This search varies the biaxial strain in the (0001) plane for InAlN2 (P3m1). The target mean nearest-neighbour distance is 1.9725 Å, within 0.0010 Å. Each run is a calculation with SevenNet-0 in SevenNet. The choice of setting is limited to -1.5, -0.75, 0, +0.75 and +1.5 %.

At 0 %, the first run gives 1.9773 Å. The value is too high. We know that stretching a crystal usually moves its atoms apart. So we move to -0.75 %. The result is 1.9723 Å. This matches 1.9725 Å within the tolerance. The search stops after two runs.